### Films with (11-20) faces screened by surface energy

Here the question is which of 8 films with (11-20) faces reaches a surface energy of 1.730 J/m², give or take 0.060 J/m². The surface energy is computed for one candidate at a time, with SevenNet-l3i5 in SevenNet 0.13.0.

The following table collects the mean nearest-neighbour distance of the candidates, as obtained in earlier calculations.

```
candidate          crystal structure    film  mean nearest-neighbour distance (Å)
Ta2AsP(11-20)                  P-6m2  10.1 Å                               2.5424
HgZnTe2(11-20)                  P3m1   9.0 Å                               2.6890
MgZn2S3(11-20)                  P3m1   3.9 Å                               2.2753
Zr2CS(11-20)                P6_3/mmc   8.5 Å                               2.3390
Na3LiS4(11-20)                 P-6m2  10.8 Å                               2.4377
Cd5Te2SeS2(11-20)                R3m   4.3 Å                               2.5964
ZnPbPN(11-20)                   P3m1   7.5 Å                               2.1350
CrMo3N4(11-20)                 P-6m2   4.2 Å                               1.9991
```

Among films with (11-20) faces, a larger mean nearest-neighbour distance has mostly gone with a lower surface energy in earlier results. This guides which candidate to try next.

1. MgZn2S3(11-20) is the first candidate. Its result is 0.364 J/m².
2. Since the result is below the target, the next candidate should have a smaller mean nearest-neighbour distance. We choose CrMo3N4(11-20) (1.9991 Å), which gives 1.763 J/m².

The result is within the tolerance, so this is the crystal we were looking for.